**Selection of a crystal from crystals of three elements for a set band gap**

A search was made among 10 crystals of three elements for a band gap of 2.4 eV, within 0.1 eV, with each candidate calculated in turn using HSE06@PBE in GPAW. Before these calculations, the structures were relaxed with PBEsol. The mean atomic mass of each candidate was already known and is listed in the following table.

\begin{tabular}{lrr}
\hline
candidate & structure & mean atomic mass (u) \\
\hline
PbZrO3 & cubic perovskite & 69.28 \\
CaBe2N2 & I4/mcm & 17.22 \\
AlGaO3 & R-3c & 28.94 \\
Al4InN5 & R-3m & 29.28 \\
HfSiO4 & Fmmm & 45.10 \\
MgZn3S4 & Pm & 43.59 \\
ZnSiN2 & R3m & 30.37 \\
HgAs2O6 & P-31m & 49.60 \\
K4SnTe4 & P-43m & 87.28 \\
LiAg3S2 & Ibam & 65.78 \\
\hline
\end{tabular}

Among crystals of three elements, a higher mean atomic mass had been found mostly to go with a smaller band gap in earlier results. The search made use of this trend.

The first candidate was AlGaO3, whose band gap came out as 4.8 eV.

Being too high, the result led to the choice of LiAg3S2, a crystal with a higher mean atomic mass of 65.78 u, which yielded 2.4 eV.

This crystal satisfied the requirement of 2.4 eV, and the search closed after two runs.